# Controlling the minimum direct gap of AlH3 (R-3c) with the thickness of a film with (11-20) faces: a worked exercise

Our target is a minimum direct gap of 2.6 eV for AlH3 (R-3c), with a tolerance of 0.1 eV. The quantity to vary is the thickness of a film with (11-20) faces. Calculations are done with PBE in ABINIT 10.8.3. Only the settings 4.5, 6.7, 9 and 11.2 Å are available for the calculations.

Step 1: run at 9 Å. The value is 2.3 eV. The value falls short of the target. We do not yet know the direction of change, so a second run is made at 11.2 Å. The result is 2.1 eV. We moved away from the target. The next setting, 6.7 Å, lies on the other side. There we get 2.6 eV. This is within the tolerance. The search ends here.